At which share of S replaced by P does the lattice parameter a of Cu2S (P4_32_12) come to 4.0279 Å, within 0.0020 Å? Calculations with PET-MAD-S 1.6 in UPET are used to answer this. Runs are possible at 0, 6.25, 12.5 and 25 % only, so the answer has to be one of these settings.

The first run, at 0 %, gives 4.0662 Å. With the first setting already at the limit of the range and its result too high, every remaining candidate lies on one side. Next in line is 12.5 %, with a result of 4.0641 Å. The last step went the right way but not far enough, so the next run is at 25 %, further on. It gives 4.0282 Å. Here the target of 4.0279 Å is met within the tolerance, after three runs in total.